This search asks at which biaxial strain in the (100) plane W2Mo2SeS7 (Cm) reaches a minimum direct gap of 1.308 eV, within 0.020 eV. VASP with r2SCAN+rVV10 supplies the values. The crystal structures come from an earlier relaxation with PBE+D3(BJ). Only the settings 0, +1, +2 and +3 % are available for a run, and the search stays within them.

We start at 0 % and obtain 1.432 eV. The search starts at the end of the available range, but the value there is too high. As a result, every remaining candidate lies on one side, and +2 % comes next. It yields 1.177 eV.

From a straight line through the last two points, the target lies at about +1.0 %. The nearest setting, +1 %, gives 1.320 eV. With this value inside the tolerance, no further run is needed.

The table below lists every run described above, in the order in which we make them.

| strain (%) | minimum direct gap (eV) |
|---|---|
| 0 | 1.432 |
| 2 | 1.177 |
| 1 | 1.320 |